# Finding the share of Y replaced by Sc that gives Y2Si3N4O3 (P-42_1m) a wanted formation energy

Using MACE-MPA-0 in MACE, the formation energy of Y2Si3N4O3 (P-42_1m) is calculated at several values of the share of Y replaced by Sc until it comes to -2.0358 eV/atom, within 0.0080 eV/atom. Possible runs are restricted to the settings 0, 25, 50, 75 and 100 %.

Starting at 25 %, the value comes out as -2.1539 eV/atom. This is too low, and one run does not show which way to go, so a second run is made at 0 %. It gives -2.1906 eV/atom.

That moved away from the target. Going the other way, to 75 %, gives -2.0800 eV/atom. The value came closer but is still short of the target, so we continue to 100 % and get -2.0365 eV/atom. That is close enough to the target -2.0358 eV/atom, and the search ends after four runs.